Strain along [001] under uniaxial stress as a handle on the uniaxial stress of HfPtSi (Pnma)

Using PBEsol in GPAW, we vary the strain along [001] under uniaxial stress for HfPtSi (Pnma) until its uniaxial stress comes to 6.54 GPa, within 0.80 GPa. We can run the calculations at -3, -1.5, +1.5 and +3 %, and at no other settings.

The first run, at −1.5 %, gives −4.75 GPa. Our value is too low. It is known that more stretching needs more tensile stress. Following that, we try +3 % and obtain 7.89 GPa. Since the target falls between the runs at −1.5 % and +3 %, the next run is at +1.5 %, in between. The result is 4.10 GPa. No setting meets the target of 6.54 GPa. The neighbouring settings +1.5 % and +3 % give results on either side of it, but neither falls within the tolerance. The closer one is +3 %, with 7.89 GPa. A straight line between the two results reaches the target at about +2.5 %.